The task is to find, among 11 crystals that contain phosphorus, one whose band gap equals 1.26 eV to within 0.10 eV. Candidates are calculated one after another with HSE06, using VASP. The crystal structures used here had previously been relaxed with PBE.

For each candidate, the mean atomic mass is available in advance, as shown here.

| candidate | structure | mean atomic mass (u) |
|---|---|---|
| GaIn2P3 | P3m1 | 65.38 |
| CuP2 | P2_1/c | 41.83 |
| Al3As2P | P3m1 | 43.63 |
| Al5As4P | R3m | 46.56 |
| AlGa2AsP2 | P3m1 | 50.55 |
| Ga3As2P | Imm2 | 65.00 |
| SnPN3 | Amm2 | 38.34 |
| NbP | WC type | 61.94 |
| Y3BePS4 | P-43m | 48.33 |
| Al4Bi2SbP | P3m1 | 84.83 |
| ScAlP2 | P3m1 | 33.47 |

The choice of candidates is guided by a trend seen in earlier results for crystals that contain phosphorus, in which a higher mean atomic mass is mostly accompanied by a smaller band gap.

The first calculation, for Y3BePS4, yields 2.50 eV. Too high, then. Moving to a higher mean atomic mass leads to GaIn2P3 (65.38 u), for which the calculation returns 1.25 eV. That matches the target of 1.26 eV, so this crystal is the one being looked for.